### Selecting from crystals that contain aluminium by effective hole mass

We have 13 crystals that contain aluminium and want one with an effective hole mass of 1.37 mₑ, give or take 0.10 mₑ. The effective hole mass is calculated with PBE, using SIESTA, for one crystal at a time.

The table below lists the minimum direct gap of each candidate, taken from earlier calculations.

```
candidate	minimum direct gap (eV)
Al3GaIn4O12 (R3)	2.12
ScAlSi2O7 (C2)	4.56
Al3SbAsP (P3m1)	0.61
TaAlPb2O6 (P4/mmm)	1.53
Al2Ga2GeO8 (C2/m)	2.72
AlBAs2 (P-4m2)	0.87
Al4SbAs2P (Cm)	1.04
ZrAl2PbO6 (P-3m1)	1.29
BaTiAl2O6 (P4/mmm)	0.84
AlIn2AsP2 (I-4m2)	0.81
MgAl2S4 (spinel)	2.56
ScAlGaN3 (P3m1)	2.08
Sc3AlGaN5 (R3m)	1.56
```

The search is guided by a trend seen in earlier results for crystals that contain aluminium, where a larger minimum direct gap mostly goes with a larger effective hole mass.

We begin with Al3GaIn4O12, which gives 1.97 mₑ.

To bring the result down, we pick a crystal with a smaller minimum direct gap, namely TaAlPb2O6 at 1.53 eV. The calculation gives 0.51 mₑ.

A linear estimate from the last two results points to a minimum direct gap near 1.88 eV. The closest remaining candidate is ScAlGaN3 (2.08 eV), which gives 0.66 mₑ.

After three runs, the search ends without a match. The results so far, together with the rule that guided the search, place the wanted crystal at a minimum direct gap between 2.08 eV and 2.12 eV, but none of the untried candidates falls in that range. The closest result was that of Al3GaIn4O12, at 1.97 mₑ.